Here is how I searched 14 crystals of space group P6_3/mmc for a volume per atom of 29.9 Å³, within 0.9 Å³. The runs used PBE+D3(BJ) in VASP 6.6.1, one candidate at a time. Here are the candidates with their known mean atomic masses:

| candidate | mean atomic mass (u) |
|---|---|
| Pb | 207 |
| Li3As | 24 |
| BC | 11 |
| MgO | 20 |
| Y | 89 |
| Re | 186 |
| Ag | 108 |
| Fe | 56 |
| Li | 7 |
| WSe2 | 114 |
| BaSn3 | 123 |
| Ti2AlN | 34 |
| HfB4 | 44 |
| TaS2 | 82 |

The choice follows a trend seen for crystals of space group P6_3/mmc: where the mean atomic mass is higher, the volume per atom is mostly larger too.

First up was BC. The result was 8.0 Å³.

That falls short. A crystal with a higher mean atomic mass should help, so I ran Re, whose mean atomic mass is 186 u. It gave 14.7 Å³.

The result was below the target. So I went to a higher mean atomic mass and chose Pb (207 u). That gave 30.4 Å³.

This one fits, so I stopped here.